Finding the pressure at which GeSiC2 (P-6m2) reaches a wanted volume per atom

This search targets a volume per atom of 14.767 Å³ (within 0.100 Å³) for GeSiC2 (P-6m2), varying the pressure. All runs use optB88-vdW in SIESTA 5.4.2. Runs can be performed at 0, 2, 4, 6 and 8 GPa, but not at any intermediate setting.

A first run at 0 GPa gives 15.608 Å³. The value we have is too high, and pressure lowers the volume per atom. This places the next run at 2 GPa, which returns 14.802 Å³. The result falls within the tolerance, and no further runs are needed.